Target band gap search across crystals of space group Imm2

This search covers 12 crystals of space group Imm2. The aim is a band gap of 2.170 eV, within 0.100 eV, calculated with HSE06 in VASP 6.6.1, one crystal after another. Earlier calculations supply the formation energy of the candidates. They appear in the following table.

```
candidate    formation energy (eV/atom)
Ag2GeTeS2                       −0.2533
Zn4CdTe4Se                      −0.6437
Ba3SrNi4O8                      −2.0718
Li2SiTe3                        −0.6120
Zn4BeTe2Se3                     −0.7236
CaHf2PbO6                       −3.0888
Al2Ga3As5                       −0.5379
Li2SnTe3                        −0.6788
BaHf2PbO6                       −3.1081
SrHf2PbO6                       −3.1045
AlGaTeS2                        −0.8384
In2BP3                          −0.1352
```

Among crystals of space group Imm2, a higher formation energy mostly goes with a smaller band gap, according to earlier results. The search uses this to pick candidates. First candidate: In2BP3. Its band gap comes out at 0.983 eV. That is too low, so we move to a crystal with a lower formation energy: AlGaTeS2, at −0.8384 eV/atom. It gives 2.948 eV. The linear estimate from the last two results points to a formation energy near −0.5600 eV/atom. The closest remaining candidate is Al2Ga3As5, at −0.5379 eV/atom. Result: 1.891 eV. A straight line through the last two results puts the target at a formation energy of about −0.6172 eV/atom. Of the candidates left, Li2SiTe3 comes nearest (−0.6120 eV/atom) and gives 0.867 eV. The result for Li2SiTe3 moves away from the target, against the rule of thumb. So the formation energy is not all that counts, and we continue. We need a higher value and turn to Zn4BeTe2Se3, with a lower formation energy of −0.7236 eV/atom. It returns 2.140 eV. This is the crystal we want, and the search ends.